# Finding a target density of states near the Fermi level among crystals that contain lead

We search 13 crystals that contain lead for one whose density of states near the Fermi level equals 0.709 states/eV per atom within 0.020 states/eV per atom. Each candidate requires a calculation with PW91, carried out in SIESTA. The volume per atom of each candidate is known from earlier calculations and is listed in the following table.

```
candidate         structure  volume per atom (Å³)
ZrCuPb             P6_3/mmc                  20.0
Sc3PbC                Pm-3m                  19.0
SiSn2Pb5                R3m                  39.4
GePb            zinc blende                  34.0
Pt3Pb            Cu3Au type                  17.9
SrSi2Pb2              P-3m1                  29.7
Ni3PtPb4                R3m                  19.9
Si2SnPb5               P3m1                  36.8
BaAl2PbO6            P4/mmm                  11.8
SrAl2PbO6            P4/mmm                  11.2
Mg2Pb          antifluorite                  27.7
Si2Sn2Pb                R3m                  31.3
MoPbO3     cubic perovskite                  13.1
```

The choice is guided by earlier results for crystals that contain lead, which show that those with a larger volume per atom mostly have a lower density of states near the Fermi level.

The first candidate is MoPbO3, and its density of states near the Fermi level comes out as 0.427 states/eV per atom. This is too low, so a crystal with a smaller volume per atom is chosen next: SrAl2PbO6, with a volume per atom of 11.2 Å³. It gives 0.709 states/eV per atom. With this value the target of 0.709 states/eV per atom is met within the tolerance, and this crystal is taken as the one sought.